The pressure at which Zn4Te2SeS (Amm2) reaches the wanted minimum direct gap

The question was at which pressure the minimum direct gap of Zn4Te2SeS (Amm2) reaches 0.786 eV, to within 0.006 eV. I've tried to answer it with PBE+D4+SOC calculations in VASP. For the geometries, I used structures that had been relaxed with PBEsol beforehand. We can run at 0, 2, 4 and 6 GPa, but not at anything in between or beyond those.

To begin with I did a run at 0 GPa and got 0.726 eV. The opening run took the setting at one limit of the range and fell short. Every remaining candidate therefore lay on one side, and 2 GPa came next, giving 0.783 eV. That falls within the tolerance, so no further runs were needed.